Which biaxial strain in the (001) plane gives ZrHf2NbO8 (Pmm2) a density of 8.48 g/cm³? A result within 0.03 g/cm³ counts as a hit. Runs are made with PBEsol in VASP 6.6.1. Settings in between cannot be run. The allowed settings are -2, -1, 0, +1 and +2 %.

A first run at 0 % gives 8.62 g/cm³. The last result was too high. The next step follows from the fact that stretching a crystal usually lowers its density. We therefore try +1 %. The run gives 8.49 g/cm³. This value is close enough to the target. No further runs are needed.